For V (bcc), we vary the pressure and calculate the density of states near the Fermi level with PBEsol in VASP until it meets 1.690 states/eV per atom, within 0.004 states/eV per atom. For this question, the workflow performs runs at 0, 2.5, 5, 7.5 and 10 GPa and at no intermediate setting.

A first run at 0 GPa returns 1.714 states/eV per atom.

An extreme setting gives the first value, and that value is too high. The search therefore continues on the one remaining side with 2.5 GPa, which returns 1.690 states/eV per atom. This lies within the tolerance of the target, so the search ends here.